## Screening crystals that contain oxygen for a target effective electron mass

The search looked for an effective electron mass of 0.20 mₑ, within 0.02 mₑ, among 10 crystals that contain oxygen. Each candidate was calculated in turn in CP2K at the PBE level. The crystal structures had been relaxed with r2SCAN before these calculations.

The band gap of each candidate, known from earlier calculations, was as follows.

| candidate | band gap (eV) |
|---|---|
| Ba2NbBiO6 (I4/m) | 2.2 |
| Y2SiGeO7 (Cm) | 4.6 |
| Ge3N2O3 (Cmc2_1) | 1.3 |
| La2TaAlO7 (Cmmm) | 0.7 |
| Ba2MgTeO6 (Fm-3m) | 2.1 |
| SiSn3O8 (C2/m) | 1.2 |
| MgGeSnO5 (Amm2) | 2.0 |
| TaPb2BiO6 (C2/m) | 1.7 |
| SnSiO4 (P2_1) | 3.2 |
| ZrSiO4 (P2_1/c) | 2.6 |

Earlier results for crystals that contain oxygen showed that those with a larger band gap mostly had a larger effective electron mass, and this guided the choice of candidates.

The calculation for Ba2MgTeO6, the starting candidate, gave 0.34 mₑ. Too high. The search moved to a smaller band gap and chose Ge3N2O3, at 1.3 eV, which gave 0.21 mₑ. The search ended here, since this was the crystal that had been sought.